For La3Al3N2O6 (Cm), the strain along [010] under uniaxial stress that gives a transverse strain of 0.9 %, within 0.1 %, is sought with MACE-MPA-0 calculations in MACE. Available settings for runs: -3, -1.5, +1.5 and +3 %, and none in between.

A first calculation at +1.5 % yields -0.4 %. Because a crystal that is stretched in one direction usually shrinks across it, a value that is too low points to -3 %. That setting gives 0.9 %. That is close enough to 0.9 %, within tolerance, so no further run is made.